Finding the share of P replaced by Ge that gives AlInP2 (P-4m2) a chosen lattice parameter c

We want the share of P replaced by Ge at which AlInP2 (P-4m2) has a lattice parameter c of 5.91 Å, give or take 0.04 Å, and find it with PBE in GPAW. The set of possible runs is fixed: 0, 6.25, 12.5 and 25 %.

A first calculation at 25 % yields 6.03 Å. The first setting tried sits at the edge of the range, and the result was too high. Only settings on one side are left to try. 6.25 % comes next and yields 5.77 Å. From a straight line through the last two runs, the target should lie near 16.3 %. A run at 12.5 %, the nearest setting on offer, gives 5.82 Å. The target of 5.91 Å sits between the values for the adjacent settings 12.5 % and 25 %, and neither lies within the tolerance. The search therefore stops with no setting found. The best of the two is 12.5 %, at 5.82 Å, and linear interpolation suggests the target would be reached at about 17.9 %.